The question is which of 15 crystals that contain aluminium has a Young's modulus of 245.88 GPa, to within 7.00 GPa. Candidates are calculated one after the other with SevenNet-l3i5 in SevenNet 0.13.0. The starting point is the formation energy of each candidate, taken from earlier calculations. The table lists them.

```
candidate    structure  formation energy (eV/atom)
AlGa2In2P5          Cm                       -0.38
NbAlO4            Cmmm                       -2.68
AlCu2Rh         P4/mmm                       -0.42
Al2CoCu2           R3m                       -0.11
AlGa3In2N6        P3m1                       -0.40
BaAl4Si3        P4/mmm                       -0.16
AlGa4SbAs3P         Cm                       -0.34
AlCo4Ge          P-6m2                       -0.23
Lu2AlGaO6           Cm                       -2.91
Ti3AlO6             R3                       -2.89
Zn2AlInP2S2        R3m                       -0.59
Sc2AlBiO6           R3                       -2.76
La2YAl3O9        P-3m1                       -3.27
Lu2AlGaB8         Amm2                       -0.42
AlGaIn2O6        P-6m2                       -1.99
```

Earlier results for crystals that contain aluminium show that the formation energy and the Young's modulus mostly move in opposite directions. This trend guides the choice of candidates. AlGa3In2N6 is calculated first. The result is 185.49 GPa. Too low a value calls for a lower formation energy. The candidate AlGaIn2O6, with -1.99 eV/atom, is calculated next and gives 199.57 GPa. The target lies above this value. The next crystal should have a lower formation energy, and Sc2AlBiO6, at -2.76 eV/atom, is chosen. Its result is 178.17 GPa. The result for Sc2AlBiO6 moved away from the target, against the rule of thumb. The formation energy is therefore not all that counts. The search goes on. Since the result is too low, a candidate with a lower formation energy is chosen. Lu2AlGaO6 has a formation energy of -2.91 eV/atom and gives 147.50 GPa. With Lu2AlGaO6, the value moved away from the target instead of toward it. The formation energy does not account for everything. The search is continued. Since the result is too low, a candidate with a lower formation energy is chosen. La2YAl3O9 has a formation energy of -3.27 eV/atom and gives 249.89 GPa. This crystal meets the target of 245.88 GPa within the tolerance. Five runs were needed in total.